Which of these 12 crystals of four elements has a mean nearest-neighbour distance of 1.87 Å, within 0.03 Å? We'll check them one by one, using PET-OMat-S in UPET 0.3.1.

For each candidate we already know the mean atomic mass. Here it is:

```
candidate             mean atomic mass (u)
TiRuCN (P3m1)                        43.74
CsTi2PC (P4mm)                       54.33
Zn5TeSeS3 (R3m)                      62.97
Ba3Mg2Hf3As10 (Amm2)                 96.96
Ta2NbCN2 (Amm2)                      82.47
Zn4Pb4SeS7 (Cm)                      87.11
Si2SnCO8 (P3m1)                      26.24
Ti2RuSeS2 (C2)                       56.65
ScAlBr4Cl2 (P-1)                     57.81
Mn6PtIrN2 (P4/mmm)                   74.49
HfSi2GeO8 (Pmmm)                     36.27
Ag2GePbSe4 (I-4)                    101.43
```

Earlier results for crystals of four elements show a pattern. Those with a higher mean atomic mass mostly have a larger mean nearest-neighbour distance. We use that to pick the next candidate.

Let's begin with CsTi2PC. We get 2.42 Å.

Above target. Next is Si2SnCO8, whose mean atomic mass is lower, at 26.24 u. We get 1.54 Å.

Put a straight line through the last two results. It puts the target at a mean atomic mass of about 36.77 u. Of those left, HfSi2GeO8 comes closest, at 36.27 u. It gives 1.86 Å.

So this is the crystal we were looking for.